The 13 films with (11-20) faces that contain phosphorus are searched for an electron affinity of 4.17 eV, within 0.09 eV, by calculating one candidate at a time with PBEsol in ABINIT. The band gap of each candidate is known from earlier calculations:

| candidate | crystal structure | film | band gap (eV) |
|---|---|---|---|
| Li4PCl(11-20) | R-3m | 8.4 Å | 1.4 |
| Al2GaAs2P(11-20) | P3m1 | 7.9 Å | 1.1 |
| K4HgP2(11-20) | R-3m | 11.2 Å | 0.7 |
| AlGa2In2P5(11-20) | R3m | 7.9 Å | 1.2 |
| GaInP2(11-20) | R3m | 6.0 Å | 0.4 |
| Ga5As3P2(11-20) | R3m | 3.9 Å | 1.6 |
| Al2AsP(11-20) | R3m | 5.9 Å | 0.3 |
| GaP(11-20) | wurtzite | 5.7 Å | 1.0 |
| AlP(11-20) | wurtzite | 3.9 Å | 2.2 |
| Al2GaP3(11-20) | P3m1 | 9.7 Å | 0.9 |
| AlBP2(11-20) | R3m | 3.5 Å | 1.5 |
| Ga5As2P3(11-20) | R3m | 5.9 Å | 0.2 |
| AlGaAsP(11-20) | P3m1 | 9.8 Å | 1.3 |

Among films with (11-20) faces that contain phosphorus, those with a larger band gap have mostly had a smaller electron affinity in earlier results, and the choice of candidates follows this.

For Al2AsP(11-20), the first candidate, the electron affinity is 5.20 eV.

To bring the value down, Al2GaP3(11-20) with a larger band gap (0.9 eV) is calculated next: 4.71 eV.

A linear estimate from the last two results places the target near a band gap of 1.6 eV. The closest remaining candidate is Ga5As3P2(11-20), at 1.6 eV, giving 3.75 eV.

A straight line through the last two points calls for a band gap of about 1.3 eV. AlGaAsP(11-20), whose band gap is 1.3 eV, comes nearest and gives 4.02 eV.

The last two results, joined by a straight line, reach the target at a band gap of about 1.1 eV. Of the remaining crystals, Al2GaAs2P(11-20) with 1.1 eV is closest. It gives 4.30 eV.

By a straight line through the last two results, the target lies at a band gap of about 1.2 eV. AlGa2In2P5(11-20) (1.2 eV) is nearest and yields 4.17 eV.

The result is within the tolerance, and this crystal is the one sought.